# Mean nearest-neighbour distance of ThRu2Ge2 (I4/mmm) as a function of strain along [110] under uniaxial stress

We want to know the strain along [110] under uniaxial stress at which ThRu2Ge2 (I4/mmm) has a mean nearest-neighbour distance of 2.5929 Å, to within 0.0005 Å. The runs below were done with PBEsol in the unnamed code. Calculations are available only at the following settings: -0.8, 0, +0.8 and +1.6 %.

The first run, at +1.6 %, gives 2.6030 Å. The value so far is too high. Since stretching a crystal usually moves its atoms apart, the next run moves to +0.8 %, which gives 2.6004 Å. A straight line through the two latest points meets the target at roughly −1.51 %, so the next run is at the nearest available setting, −0.8 %. It yields 2.5930 Å. This meets the target within the tolerance. In total the search took three runs.

All runs mentioned above appear in the table below, listed in the order in which they were made.

| strain (%) | mean nearest-neighbour distance (Å) |
|---|---|
| 1.6 | 2.6030 |
| 0.8 | 2.6004 |
| −0.8 | 2.5930 |